# A search through crystals that contain tungsten for a wanted value of density

The task is to find, among 11 crystals that contain tungsten, one whose density is 8.050 g/cm³ to within 0.300 g/cm³. Each candidate is calculated in turn with vdW-DF-cx in SIESTA. The table below lists the candidates with their mean atomic mass, which is already known.

```
candidate         mean atomic mass (u)
W3MoTe6S2 (Pm)                   123.1
Li2HfWO6 (R3)                     47.2
WMoN2F2 (P-6m2)                   57.6
WO3 (Cmcm)                        58.0
TaWSi (P3m1)                     131.0
CuW (P4/nmm)                     123.7
ReWO6 (P4/mmm)                    58.3
NbWS4 (P-3m1)                     67.5
LaYAg2W4O16 (C2)                  59.8
WSe2 (R3m)                       113.9
TiWN2 (Pmm2)                      64.9
```

We can be guided by a trend seen before in crystals that contain tungsten: those with a higher mean atomic mass mostly have a higher density. Starting with TiWN2, we find a density of 10.983 g/cm³. We are above the target, so we move to Li2HfWO6, with a lower mean atomic mass of 47.2 u. Its result is 7.277 g/cm³. From a straight line through the last two results we estimate a mean atomic mass of 50.9 u. The nearest candidate left is WMoN2F2, with 57.6 u, giving 8.050 g/cm³. Since this crystal meets the target, the search is finished after three runs.